The question is which of 11 crystals that contain antimony has a band gap of 1.113 eV, within 0.060 eV. I calculated the band gap one candidate at a time with HSEsol in VASP 6.6.1. For the structures I used PBEsol relaxations done in advance, with a different method from the one used here. The mean atomic mass is already known for every candidate, as listed below.

| candidate | mean atomic mass (u) |
|---|---|
| Al4Sb3P (P-43m) | 63.0 |
| Ga6SbAsP4 (Pm) | 61.6 |
| AlBSbP (P3m1) | 47.6 |
| Nb2SbAsO8 (P1) | 42.5 |
| Al3GaSb4 (P-43m) | 79.7 |
| AlSb (NiAs type) | 74.4 |
| OsSb2 (Pnnm) | 144.6 |
| Al3Sb2As (Imm2) | 66.6 |
| Sb2TeSeS (P2_1/m) | 96.4 |
| Ga2InSb3 (P3m1) | 103.3 |
| Ga6In6SbAs2P9 (Pm) | 69.1 |

Among crystals that contain antimony, a higher mean atomic mass has mostly gone with a smaller band gap in earlier results. I relied on that when picking candidates.

First I calculated Ga6SbAsP4 and got 1.278 eV. Since the value is too high, the next choice is Al3Sb2As, whose mean atomic mass is higher at 66.6 u. The result is 1.673 eV. That result for Al3Sb2As goes against the trend, so the mean atomic mass alone doesn't decide it. I continued from this point. Since the value is too high, the next choice is Al3GaSb4, whose mean atomic mass is higher at 79.7 u. The result is 1.143 eV. So this crystal is the answer, after three runs.